The task: find the share of Ge replaced by Si that gives LiFe3Co3Ge4 (R3m) a maximum zone-centre vibration frequency of 501.8 cm⁻¹, within 4.0 cm⁻¹. We use PET-OMat-S in UPET. The available runs use 25, 50, 75 and 100 %, and nothing lies in between.

Starting at 50 %, we find 512.5 cm⁻¹. The result lies above the target, and one run leaves the direction open. We therefore calculate at 100 % and find 532.3 cm⁻¹. Drawing a straight line through the last two results, we expect the target at about 23 %. The closest setting we can use is 25 %, which yields 494.1 cm⁻¹. Between 25 % and 50 %, which sit next to each other among the settings, the result crosses 501.8 cm⁻¹. Neither value lies within the tolerance, so the search ends without a match. 25 % gives the nearest result, 494.1 cm⁻¹. Interpolating linearly, the target falls at about 35 %.